Which of 12 films with (10-10) faces has a surface energy of 1.044 J/m², within 0.090 J/m²? To answer this, I calculated the surface energy of one candidate after another with PBEsol in SIESTA 5.4.2.

The table below gives the mean nearest-neighbour distance of every candidate, taken from earlier calculations.

\begin{tabular}{lrrr}
\hline
candidate & crystal structure & film & mean nearest-neighbour distance (Å) \\
\hline
SiC(10-10) & NiAs type & 7.4 Å & 1.99 \\
ZrN(10-10) & NiAs type & 5.5 Å & 2.19 \\
Rb2LiRhCl6(10-10) & P-3m1 & 11.9 Å & 2.55 \\
SrIn2(10-10) & P6\_3/mmc & 8.7 Å & 3.19 \\
CrAg2O2(10-10) & P-3m1 & 10.1 Å & 2.04 \\
Mg2ZnO3(10-10) & P-3m1 & 10.4 Å & 2.00 \\
Sc(10-10) & hcp & 5.7 Å & 3.03 \\
Nb2CN(10-10) & P-3m1 & 5.2 Å & 2.13 \\
TiCuSb(10-10) & P6\_3/mmc & 7.8 Å & 2.65 \\
AuSn(10-10) & NiAs type & 7.5 Å & 2.79 \\
RhPb(10-10) & P6/mmm & 11.4 Å & 2.76 \\
CoCuSn2(10-10) & P-3m1 & 6.9 Å & 2.50 \\
\hline
\end{tabular}

Among films with (10-10) faces, a larger mean nearest-neighbour distance has mostly gone with a lower surface energy in earlier results, and I chose candidates accordingly.

1. Starting with Sc(10-10), I obtain 1.411 J/m².
2. The value is above the target. Moving to a larger mean nearest-neighbour distance, I calculated SrIn2(10-10), whose mean nearest-neighbour distance is 3.19 Å, and found 1.101 J/m².

This crystal is therefore the one I was looking for.